The search covers 15 films with (001) faces. Target: an electron affinity of 2.256 eV, within 0.100 eV. Each candidate is calculated in turn, with HSE06 in VASP. The geometries are r2SCAN-relaxed. The table lists the band gap for each candidate. The values come from earlier calculations.

```
candidate         crystal structure              film  band gap (eV)
PtSbAs(001)                   P2_13             6.2 Å           0.63
Rb2CuBr2Cl2(001)               Cmce            10.7 Å           2.22
CdO(001)                  rock salt            14.1 Å           0.95
GeO2(001)                  P4_12_12             5.4 Å           3.95
YWN3(001)                      C2/c            11.6 Å           2.63
PbSe(001)                 rock salt            12.4 Å           1.54
CaC2(001)                    I4/mmm            12.7 Å           2.99
InAs(001)                      Pa-3            11.1 Å           0.87
SiSn(001)                      Pmma  12.2 Å, H-capped           0.99
Pb3Se2S(001)                   Immm            19.2 Å           0.78
ScNbO4(001)                    P2/c            10.1 Å           4.58
GeSn(001)                      Pmma  12.3 Å, H-capped           0.57
NaSb(001)                    P2_1/c            16.4 Å           1.31
NaI(001)                  rock salt            12.8 Å           4.78
ThGeO4(001)                  I4_1/a            14.3 Å           5.63
```

Among films with (001) faces, a larger band gap mostly goes with a smaller electron affinity. Earlier results show this. The choice of candidate follows it.

Candidate one is CdO(001). Result: 4.756 eV.

That is too high. The next candidate has a larger band gap: ThGeO4(001), at 5.63 eV. It gives 2.234 eV.

This is the crystal that was looked for. The search took two runs.